**Screening crystals that contain tin by maximum zone-centre phonon frequency without LO shift**

Using VASP at the r2SCAN level, we looked for a crystal among 13 crystals that contain tin whose maximum zone-centre phonon frequency without LO shift is 480.65 cm⁻¹, within 20.00 cm⁻¹, one calculation at a time.

The candidates with their known mean atomic mass:

```
candidate,structure,mean atomic mass (u)
ZrTiPd2Sn2,P-4m2,98.23
SnBi,rock salt,163.84
Si7Sn,P-43m,39.41
BeSnP2,I-42d,47.42
Si5Sn3,P-43m,62.07
SiSn,P-3m1,73.40
Ca2TiSnO6,Pmm2,34.27
CuAg2Sn,Heusler,99.50
SnS2,Pbcn,60.94
AgSn,NiAs type,113.29
Ba2SnPbO6,Fm-3m,69.66
YPdSn,half-Heusler,104.68
Sc3SnB,Pm-3m,52.88
```

Earlier results for crystals that contain tin suggest that the maximum zone-centre phonon frequency without LO shift is mostly lower where the mean atomic mass is higher, and the search uses this as a guide.

Starting with ZrTiPd2Sn2, we obtain 224.95 cm⁻¹. The value is too low, so the next candidate, SnS2, has a lower mean atomic mass (60.94 u). It yields 348.34 cm⁻¹. Too low. A lower mean atomic mass should help, so Si7Sn (39.41 u) comes next, giving 486.91 cm⁻¹. This crystal matches the target of 480.65 cm⁻¹, and the search stops.